## Searching among films that contain aluminium for a given electron affinity

I wanted to find out which of 9 films that contain aluminium had an electron affinity of 3.2 eV, within 0.1 eV. The candidates were calculated one at a time with HSE06@PBE in GPAW. Before these calculations, all structures had been relaxed with PBEsol.

For each candidate, the band gap was known from earlier calculations. The values were as follows.

| candidate | crystal structure | film | band gap (eV) |
|---|---|---|---|
| AlGa3In2N6(10-10) | P31m | 9.9 Å | 2.37 |
| AlSb(11-20) | wurtzite | 8.7 Å | 1.80 |
| GaAlN2(11-20) | P3m1 | 6.3 Å | 3.52 |
| Al2Ga2P3Cl3(100) | – | 10 Å, P at the surface | 2.07 |
| Li3Al2GaO6(010) | C2/m | 4.3 Å | 4.05 |
| Al6SbAs3P2(10-10) | P31m | 6.0 Å | 1.52 |
| AlBAsN(11-20) | R3m | 8.1 Å | 1.34 |
| Al2GaAs2P(11-20) | P3m1 | 5.9 Å | 0.96 |
| Al4Ga2Bi3Sb3(11-20) | – | 9 Å, Bi at the surface | 1.00 |

Among films that contain aluminium, a larger band gap had mostly come with a smaller electron affinity in earlier results, so this trend was followed when picking candidates.

The search began with AlBAsN(11-20). Its electron affinity came out as 3.9 eV.

To bring the value down, a candidate with a larger band gap was needed. The choice was Al2Ga2P3Cl3(100), at 2.07 eV, and its result was 3.9 eV.

Since the result was above the target, I moved to a larger band gap and took GaAlN2(11-20) (3.52 eV). This gave 3.2 eV.

This crystal was therefore the one sought, found after three runs.